## Adjusting the biaxial strain in the (10-10) plane to obtain the required maximum zone-centre phonon frequency without LO shift in KLuS2 (R-3m)

The question addressed here is which biaxial strain in the (10-10) plane gives KLuS2 (R-3m) a maximum zone-centre phonon frequency without LO shift of 283.40 cm⁻¹, to within 1.00 cm⁻¹. Runs are carried out with r2SCAN in the unnamed code. It should be borne in mind that the workflow permits runs at -3, -1.5, 0, +1.5 and +3 % alone.

The search begins at 0 %, where the value is 286.40 cm⁻¹. This is above the target, and a single run does not show which way to move, so a second run is made at +1.5 %. It gives 281.59 cm⁻¹. None of the available settings gives a result within tolerance. The nearest is +1.5 %, at 281.59 cm⁻¹. The target, 283.40 cm⁻¹, lies between the results for the neighbouring settings 0 % and +1.5 %, and a straight line between these reaches it at about +0.9 %.